The question addressed was which of 8 point defects in crystals that contain niobium would have a change in volume per atom of 0.4 % with a tolerance of 0.1 %. Calculations with HSE12s in the unnamed code were performed on one candidate at a time.

The table below gives the distance to the site's neighbours of every candidate, as known from previous calculations.

| candidate | crystal structure | defect | mean distance to neighbours (Å) |
|---|---|---|---|
| Nb | bcc | Lu-doped, cell of 32 atoms | 2.97 |
| Sr3NbAl2O9 | P-3m1 | 11.1% La | 2.68 |
| Nb3Si | Pm-3n | Ge-doped, cell of 32 atoms | 2.87 |
| NbAlRu2 | Heusler | Ge-doped, cell of 32 atoms | 2.64 |
| NbN | WC type | Fe-doped, cell of 36 atoms | 2.25 |
| BaNb4O6 | P4/mmm | Ta-doped, cell of 33 atoms | 2.06 |
| Nb3S4 | P6_3/m | N-doped, cell of 28 atoms | 2.37 |
| Nb2AlC | P6_3/mmc | 12.5% Cd | 3.01 |

The choice of candidates was guided by earlier results for point defects in crystals that contain niobium, in which the change in volume per atom was mostly larger where the distance to the site's neighbours was larger.

The first calculation, for Lu-doped Nb, yielded 1.5 %. To lower the result, a candidate with a smaller distance to the site's neighbours was selected, namely Sr3NbAl2O9 with 11.1% La (2.68 Å). It gave 0.0 %. A straight line through the last two results put the target at a distance to the site's neighbours of about 2.76 Å. Of the candidates left, Ge-doped Nb3Si came nearest, at 2.87 Å, and it gave 0.4 %. This crystal matched the target of 0.4 %, and the search ended after three runs.